**A crystal with a chosen electron affinity from among films with (110) faces**

Which of 11 films with (110) faces has an electron affinity of 4.2 eV, within 0.1 eV? Calculations with HSE06@PBE in GPAW answer this, one candidate at a time. Before these calculations were made, the structures had been relaxed with a different method, r2SCAN. As a starting point, the following table lists the band gap for each candidate, as known from earlier calculations.

```
candidate     crystal structure             film  band gap (eV)
BeSe(110)           zinc blende            3.7 Å           4.47
BeSiAs2(110)              I-42d            3.8 Å           1.98
SnC(110)            zinc blende  5.4 Å, H-capped           3.06
Cd2TeSe(110)             Pmn2_1            8.0 Å           1.73
ZnS(110)            zinc blende           15.4 Å           3.48
TlI(110)              CsCl type           14.9 Å           2.36
Cs2SiF6(110)              Fm-3m           12.5 Å           8.47
AlN(110)            zinc blende           15.5 Å           4.08
ZnTe(110)           zinc blende            4.4 Å           3.16
Cs2Te3(110)              Cmc2_1            6.9 Å           1.87
LiGaSe2(110)              I-42d            8.3 Å           3.36
```

Earlier results for films with (110) faces show that those with a larger band gap mostly have a smaller electron affinity. This guides the choice among the candidates. For the first candidate, SnC(110), the electron affinity is found to be 2.1 eV. Since the result falls short of the target, we turn to a smaller band gap and take Cd2TeSe(110), with 1.73 eV, which gives 4.2 eV. With this value inside the tolerance, the crystal in question has been found.